Question: at which pressure does ScInN2 (R3m) reach a lattice parameter a of 3.4535 Å, to within 0.0030 Å? The answer comes from PBEsol calculations run in VASP 6.6.1. Runs exist for 0, 2.5, 5 and 10 GPa and for no other settings.

We start at 0 GPa, which gives 3.4890 Å. So far the result is too high. We know that pressure usually shortens the lattice parameters, so the search moves to 5 GPa. That run gives 3.4533 Å. That is within the tolerance, so the search stops here.